Calculations with PET-OMAD-S in UPET 0.3.1 were run on one candidate at a time to find which of 10 crystals that contain cadmium had a maximum zone-centre phonon frequency without LO shift of 333 cm⁻¹, within 7 cm⁻¹.

The table below gives the known mean atomic mass of each candidate.

| candidate | structure | mean atomic mass (u) |
|---|---|---|
| Mg2CdPCl3 | P4/mmm | 42.62 |
| Cd4TeSeS2 | Cmmm | 90.04 |
| SrCd | CsCl type | 100.02 |
| CdF2 | fluorite | 50.14 |
| Cd2SeS | P3m1 | 83.96 |
| CdPbSbP | R3m | 118.09 |
| ZnCdAsCl | R3m | 72.04 |
| CdAg2SiSe4 | I-42m | 84.01 |
| Cd3SeS2 | P-3m1 | 80.05 |
| ZrCd2 | I4/mmm | 105.35 |

The choice was guided by earlier results for crystals that contain cadmium: in most of them, a higher mean atomic mass came with a lower maximum zone-centre phonon frequency without LO shift. For the first candidate, SrCd, the calculated maximum zone-centre phonon frequency without LO shift was 108 cm⁻¹. The result was below the target, so the next candidate had a lower mean atomic mass. This was Mg2CdPCl3 (42.62 u), which gave 335 cm⁻¹. This crystal met the tolerance, and the search ended with it. In total, two runs were made.